Matching a chosen effective hole mass within crystals of space group P3m1

Which of 8 crystals of space group P3m1 has an effective hole mass of 0.239 mₑ, to within 0.020 mₑ? The effective hole mass is calculated with r2SCAN+rVV10 in VASP 6.6.1, one candidate at a time. Crystal structures were relaxed with PBEsol before these calculations.

Each candidate has a known minimum direct gap from earlier calculations. They are as follows.

| candidate | minimum direct gap (eV) |
|---|---|
| AlGa5Sb6 | 0.45 |
| Cd4TeSeS2 | 0.32 |
| GaInP2 | 1.05 |
| AlGa5P6 | 1.82 |
| LaScO3 | 4.22 |
| AlGa5N6 | 2.55 |
| GaInB2N4 | 0.83 |
| AlGa5As6 | 1.03 |

Among crystals of space group P3m1, a larger minimum direct gap has mostly gone with a larger effective hole mass in earlier results. The search uses this as a guide, within crystals of space group P3m1.

For AlGa5N6, the first candidate, the effective hole mass is 0.550 mₑ. That is too high, so next comes a crystal with a smaller minimum direct gap: AlGa5P6, at 1.82 eV. It gives 0.303 mₑ. Too high. The next candidate should have a smaller minimum direct gap, so GaInP2 (1.05 eV) is tried. It gives 0.248 mₑ. This crystal is the one sought. The search is complete after three runs.